At what pressure does the lattice parameter a of TaNbSe3 (P2_1/m) reach 6.45 Å, within 0.01 Å? Calculations with PET-MAD-S 1.6 in UPET answer this. No setting other than 0, 2, 4 and 6 GPa is open for a run.

First run: 6.60 Å at 0 GPa.

The last result was too high. The choice of the next setting follows from the fact that pressure usually shortens the lattice parameters. That setting is 2 GPa. It yields 6.52 Å.

A linear estimate from the last two runs puts the target near 3.7 GPa. The run is made at 4 GPa, the closest available setting. The result is 6.45 Å.

This lies close enough to the target of 6.45 Å. The search stops after three runs.